### Looking through crystals of four elements for a given formation energy

Let's find which of 8 crystals of four elements reaches a formation energy of -2.1479 eV/atom, within 0.0900 eV/atom. The formation energy of each candidate comes from MACE-MPA-0 in MACE, one at a time.

The table below lists the mean nearest-neighbour distance for every candidate, taken from earlier calculations.

| candidate | mean nearest-neighbour distance (Å) |
|---|---|
| Ba2Li2Mg2O5 (P-3m1) | 2.28 |
| NiPt5SiGe3 (Amm2) | 2.48 |
| KNaNb2O6 (R3m) | 2.06 |
| ScGaBN3 (Cm) | 1.74 |
| Mg2ZrTiO6 (I4/m) | 2.03 |
| Ga2InBSb4 (P3m1) | 2.56 |
| Ga4Sb2AsP (Ama2) | 2.46 |
| Ba2CoAgAs2 (Pmm2) | 2.77 |

We can lean on what is known for crystals of four elements. There, those with a larger mean nearest-neighbour distance have mostly shown a higher formation energy, and this guides the choice.

First we calculate Ga4Sb2AsP. The result is -0.2519 eV/atom. The value is above the target, so we move to Mg2ZrTiO6, with its smaller mean nearest-neighbour distance of 2.03 Å. It gives -2.8331 eV/atom. A straight line through the last two results puts the target at a mean nearest-neighbour distance of about 2.14 Å. Of the crystals left, KNaNb2O6 comes nearest with 2.06 Å, and it gives -2.5829 eV/atom. We're under the target, so the next candidate should have a larger mean nearest-neighbour distance. Ba2Li2Mg2O5 has 2.28 Å, and it comes out at -2.2570 eV/atom. We've now done four runs, and it's worth stepping back. The pattern in the results, together with the search rule, points to a mean nearest-neighbour distance between 2.28 Å and 2.46 Å. When we check the candidates we haven't run yet, none of them has a value there. So we stop here without a match, and the closest result remains -2.2570 eV/atom for Ba2Li2Mg2O5.